# Which of the crystals of space group Pmm2 has the wanted transverse speed of sound

Among 11 crystals of space group Pmm2, we look for a transverse speed of sound of 4.238 km/s within 0.060 km/s. Candidates are run one after another, with MACE-MPA-0 in MACE 0.3.16.

We already have the mean nearest-neighbour distance of every candidate from earlier calculations. The table shows them.

\begin{tabular}{lr}
\hline
candidate & mean nearest-neighbour distance (Å) \\
\hline
Nb7MoN8 & 2.20 \\
Si3GeSnC3 & 1.98 \\
Fe2CoNi & 2.49 \\
Co7W & 2.47 \\
HfSi2Ge2Sn3O16 & 1.88 \\
Nb3Co3Ru5Mo & 2.66 \\
Al2GaInSb4 & 2.71 \\
CoNiCu2 & 2.49 \\
Ti2NbCo8Cu & 2.47 \\
FeNiPdPt & 2.65 \\
TaNb3P4 & 2.51 \\
\hline
\end{tabular}

For crystals of space group Pmm2, those with a larger mean nearest-neighbour distance mostly have a lower transverse speed of sound. We use this to choose the next candidate.

We calculate FeNiPdPt first and get 2.599 km/s. Since the result is too low, the next candidate has a smaller mean nearest-neighbour distance: Si3GeSnC3, at 1.98 Å, giving 3.655 km/s. Below target. HfSi2Ge2Sn3O16 has a smaller mean nearest-neighbour distance, 1.88 Å, and gives 4.192 km/s. That matches 4.238 km/s. The search ends after three runs.